Search among crystals of space group P-4m2 for a target density

A density of 6.03 g/cm³, within 0.60 g/cm³, is the target of this search among 13 crystals of space group P-4m2. For each candidate, the density is obtained from a separate PET-OMAD-S calculation in UPET.

Before the search, the mean atomic mass of each candidate is already available, as shown in the following table.

| candidate | mean atomic mass (u) |
|---|---|
| TaPt2W5 | 186.3 |
| MoSiC2 | 37.0 |
| InCuSe2 | 84.1 |
| Hg4Se3S | 133.9 |
| W7Mo | 172.9 |
| AlIn5P6 | 65.6 |
| K2Ge2Br3Cl3 | 57.0 |
| ZrSnC2 | 58.5 |
| Al2AsN | 35.7 |
| Be2SeS | 32.3 |
| Li2Mg2BiAs | 57.7 |
| Ga3InB2P6 | 44.3 |
| MgCdTe2 | 98.0 |

For crystals of space group P-4m2, it is known from earlier results that a higher mean atomic mass is mostly accompanied by a higher density. This trend is used to select the next candidate. The first candidate is Al2AsN, for which a density of 3.78 g/cm³ is obtained. This result is below the target, so a crystal with a higher mean atomic mass is taken next: K2Ge2Br3Cl3, whose mean atomic mass is 57.0 u. It gives 3.18 g/cm³. The calculation of K2Ge2Br3Cl3 does not follow the rule of thumb, as the result moved away from the target. Other factors besides the mean atomic mass are thus involved, and the search continues. A higher mean atomic mass is sought in the next candidate because the last result lies below the target. This leads to InCuSe2, with 84.1 u, which gives 5.79 g/cm³. This is within the tolerance around the target of 6.03 g/cm³, so this crystal is the one sought. The search is ended after three runs.